# Finding a crystal with a chosen mean nearest-neighbour distance among crystals that contain antimony

The question is which of 9 crystals that contain antimony has a mean nearest-neighbour distance of 2.060 Å, within 0.020 Å. I calculate the mean nearest-neighbour distance for one candidate at a time with SevenNet-0 in SevenNet 0.13.0.

I use the known mean atomic mass of each candidate, given in this table:

<table>
<tr><th>candidate</th><th>structure</th><th>mean atomic mass (u)</th></tr>
<tr><td>LaSc2SbO6</td><td>R32</td><td>45</td></tr>
<tr><td>CrPdSb2</td><td>P-3m1</td><td>100</td></tr>
<tr><td>Al2In2Sb2PN</td><td>P3m1</td><td>72</td></tr>
<tr><td>Al2Ga3Sb5</td><td>Imm2</td><td>87</td></tr>
<tr><td>Al5InSb6</td><td>Cm</td><td>82</td></tr>
<tr><td>CaSb2O6</td><td>Fm-3m</td><td>42</td></tr>
<tr><td>GaAlSb2</td><td>C222</td><td>85</td></tr>
<tr><td>Zr2CuSbO6</td><td>P4/mmm</td><td>46</td></tr>
<tr><td>Al3Sb2P</td><td>P3m1</td><td>59</td></tr>
</table>

For crystals that contain antimony, earlier results show the mean atomic mass and the mean nearest-neighbour distance mostly rising together: a higher mean atomic mass, a larger mean nearest-neighbour distance. I choose the candidates with this in mind. I start with CrPdSb2. Its mean nearest-neighbour distance comes out as 2.764 Å. Too high. The next candidate has a lower mean atomic mass: Zr2CuSbO6 (46 u). The result is 2.219 Å. With the result above the target, I go to a lower mean atomic mass and calculate CaSb2O6 (42 u). It gives 2.061 Å. This is the crystal sought. The search is complete.